### HfC (rock salt): setting the mean nearest-neighbour distance by adjusting the share of C replaced by N

You wanted to know what share of C replaced by N brings the mean nearest-neighbour distance of HfC (rock salt) to 2.324 Å, give or take 0.003 Å. I ran PBE calculations in Quantum ESPRESSO 7.5 to find out. Bear in mind that the only settings available for runs are 0, 25, 50, 75 and 100 %.

The first run, at 50 %, gave 2.294 Å.

This falls short of the target. With only one point it is unclear in which direction to move, so the next run was at 75 %, which gave 2.285 Å.

That was the wrong direction. Going to the other side, at 0 %, gave 2.326 Å.

That falls within the tolerance, so no further runs were needed.

Interpolating between the runs, exactly 2.324 Å would be reached at about 3.1 %.